# Search over thickness of a film with (001) faces for a target electron affinity in MgC2 (I4/mmm)

Calculations with r2SCAN in VASP 6.6.1 are used to find the thickness of a film with (001) faces at which the electron affinity of MgC2 (I4/mmm) equals 4.384 eV to within 0.030 eV. Runs can only be made at the following settings: 8.4, 11.2, 14.1 and 16.9 Å.

The first run, at 14.1 Å, gives 4.547 eV. The value exceeds the target. To establish which way to go, a run at 8.4 Å follows. It gives 4.101 eV. Since the target falls between the values at 8.4 Å and 14.1 Å, 11.2 Å is run next. Result: 4.381 eV. This is within tolerance of the target, and the search ends.